The aim is to find the biaxial strain in the (001) plane that brings the volume per atom of Co2Cu4PdPt (P4mm) to 12.46 Å³, to within 0.01 Å³. Each run is a calculation with EAM in LAMMPS. Calculations are available only at -0.75, 0, +0.75 and +1.5 %.

The first run, at 0 %, gives 12.37 Å³. The value found up to this point is too low. Stretching a crystal usually gives it more volume, so the search moves to +1.5 %, where the result is 12.47 Å³. The result is within the tolerance, and with that the search is complete after two runs.